Finding the pressure that gives GeSiC2 (P-6m2) the wanted volume per atom

The question here is at which pressure the volume per atom of GeSiC2 (P-6m2) reaches 13.8 Å³, within 0.1 Å³. Calculations with rev-vdW-DF2 in VASP are used to answer it. Calculations can be run only at the following settings: 0, 2, 4, 6 and 8 GPa.

Starting at 0 GPa, the calculation gives 15.1 Å³.

So far the result is too high. It is known that pressure lowers the volume per atom, and this points to 2 GPa as the next setting. That run gives 14.2 Å³.

The value approached the target without reaching it, so the next run moves on to 4 GPa. It gives 13.6 Å³.

Between 2 GPa and 4 GPa, two adjacent settings, the result passes through 13.8 Å³, yet neither setting lands within the tolerance. The closest result is 13.6 Å³, from 4 GPa. A linear estimate places 13.8 Å³ at roughly 3.3 GPa.